For ScGaSi2O7 (C2), the density depends on the pressure. Using PBEsol in VASP 6.6.1, we search for the pressure that gives 4.04 g/cm³, within 0.02 g/cm³. Consider only 0, 5, 10 and 15 GPa, since runs at any other setting are not possible here.

A first calculation at 0 GPa gives 3.92 g/cm³. The value so far is too low. Since pressure raises the density, the next setting is 5 GPa. It gives 4.04 g/cm³. This lies within the tolerance, and the search ends.